To find the biaxial strain in the (001) plane at which PdSb2 (C2/c) attains a volume per atom of 24.39 Å³, within 0.04 Å³, we performed a series of PBEsol calculations with Quantum ESPRESSO. Since runs are possible only at -3.6, -2.4, -1.2 and 0 %, the answer is restricted to these values.

At -2.4 %, the initial run gives 24.10 Å³. It is known that stretching a crystal usually gives it more volume. As the current result was too low, this pointed to 0 % as the next setting, and the run there gave 24.63 Å³. Drawing a straight line through the last two points suggests that the target is reached at roughly -1.1 %. At the nearest available setting, -1.2 %, the calculation yields 24.37 Å³. This value lies within the tolerance, so the search was complete after three runs.